The aim is to find the pressure at which GaBPN (P3m1) has a maximum zone-centre phonon frequency without LO shift of 654.95 cm⁻¹, to within 3.00 cm⁻¹. The runs use MACE-MPA-0 in MACE 0.3.16. The available settings are 0, 5, 10 and 15 GPa, and no others.

The search begins at 5 GPa, with a result of 602.85 cm⁻¹.

The value is below the target. To see which way the setting acts, we try 0 GPa and get 593.82 cm⁻¹.

Since the last step led away from the target, the next run is at 10 GPa, on the opposite side. It gives 623.71 cm⁻¹.

That was the right way, though not far enough. A run further on, at 15 GPa, gives 656.83 cm⁻¹.

Close enough to the target of 654.95 cm⁻¹. The search ends after four runs.

By interpolation between the runs, the exact target of 654.95 cm⁻¹ would lie at about 14.72 GPa.

For reference, the full set of runs in the order they were done:

\begin{tabular}{lr}
\hline
pressure (GPa) & max. phonon at Γ, no LO shift (cm⁻¹) \\
\hline
5 & 602.85 \\
0 & 593.82 \\
10 & 623.71 \\
15 & 656.83 \\
\hline
\end{tabular}